At what strain along [11-20] under uniaxial stress does the volume per atom of LuAl7Au3 (R-3c) reach 17.842 Å³, within 0.009 Å³? Calculations with PET-OMat-S in UPET answer the question. Runs were possible at a fixed set of values, namely -1, -0.5, 0, +0.5 and +1 %.

The search begins at +1 %, which gives 18.016 Å³.

The result is too high. Basic physics says that stretching a crystal usually gives it more volume. This makes +0.5 % the sensible next setting. It returns 17.972 Å³.

By a linear estimate, the target lies near -0.98 %. The next run uses the closest setting, -1 %. It returns 17.845 Å³.

That counts as a match for 17.842 Å³. The search stops after three runs.